I was looking for one among 11 crystals of space group I-4m2 with a minimum direct gap of 0.456 eV, to within 0.100 eV. Each candidate was calculated in turn in VASP 6.6.1 using HSE06. I used structures that had been relaxed beforehand with r2SCAN.

The mean atomic mass of each candidate was already known and is listed below.

```
candidate  mean atomic mass (u)
Al3Ga2As5                    60
TiSiO4                       23
NbAlO4                       31
LuScAs2O8                    41
Zn3TeS2                      65
Ga3In2Sb5                   105
Al3Ga2P5                     38
SiGe5                        65
Al3Sb2As                     67
In2CuAsS2                    72
Al3Ga2Sb5                    83
```

For crystals of space group I-4m2, a higher mean atomic mass had mostly gone with a smaller minimum direct gap in earlier results. I chose candidates with that in mind.

My first pick was Al3Ga2P5, with a result of 2.389 eV.

Too high, so I moved to a higher mean atomic mass and tried Al3Sb2As, whose mean atomic mass is 67 u. The result was 1.663 eV.

Since the value was too high, I went for Al3Ga2Sb5, with a higher mean atomic mass of 83 u. It came out at 1.286 eV.

That was too high, so I took a crystal with a higher mean atomic mass next: Ga3In2Sb5, with a mean atomic mass of 105 u. It gave 0.419 eV.

That was within the tolerance of the target, so this crystal was the one I was looking for.